# Finding the strain along [001] under uniaxial stress that gives Ba3SnO (Pm-3m) a target uniaxial stress

For Ba3SnO (Pm-3m), the strain along [001] under uniaxial stress is varied until the uniaxial stress comes to -2.2 GPa within 0.2 GPa. Runs use VASP 6.6.1 with r2SCAN. The available settings are -3, -1.5, +1.5 and +3 %. Runs at other settings are not possible.

The search starts at +1.5 % with a result of 0.9 GPa. The value is too high, and more stretching needs more tensile stress. The next setting is therefore -3 %, with a result of -2.2 GPa. With this result inside the tolerance, the search for -2.2 GPa is complete.